Calculations with PBE+D3 in CP2K 2026.2 seek the share of N replaced by As at which the mean nearest-neighbour distance of Ga2InN3 (Cmc2_1) equals 1.99 Å, within 0.02 Å. Calculations are available only at 0, 16.7, 50 and 83.3 %.

At 16.7 %, the first result is 2.05 Å. This exceeds the target. A second run is needed to find the direction. At 0 %, the value is 2.00 Å. This is within the tolerance, and the search ended.